### Screening crystals of space group P1 for a given band gap

Which of these 10 crystals of space group P1 has a band gap of 3.769 eV, within 0.200 eV? We calculate the band gap with r2SCAN in the unnamed plane-wave code, one candidate at a time.

Here are the candidates together with their known mean atomic mass.

| candidate | mean atomic mass (u) |
|---|---|
| TaNbSe5 | 96 |
| Zn4Cd8Te4SeS7 | 82 |
| In2Cu2TeSeS2 | 78 |
| ZrSi3Ge2O12 | 28 |
| Zr4Se5S3 | 71 |
| AlGa4Sb3AsP | 78 |
| Zn4Si3GeN8 | 33 |
| Li2SeC2SN2 | 22 |
| ScAlGa2O6 | 31 |
| YAl6GaO12 | 26 |

Among crystals of space group P1, a higher mean atomic mass has mostly gone with a smaller band gap in earlier results. This tells us where to look first.

The first candidate is Zn4Cd8Te4SeS7, and its band gap comes out as 1.196 eV.

To bring the result up, we pick a crystal with a lower mean atomic mass, namely Zn4Si3GeN8 at 33 u. The calculation gives 3.229 eV.

Since we are below the target, we move to a lower mean atomic mass. The candidate is ZrSi3Ge2O12 (28 u), and it gives 5.133 eV.

The linear estimate gives a mean atomic mass of about 32 u. The nearest candidate left is ScAlGa2O6, whose mean atomic mass is 31 u, and its result is 3.818 eV.

So this crystal fits the target within the tolerance, and we stop here.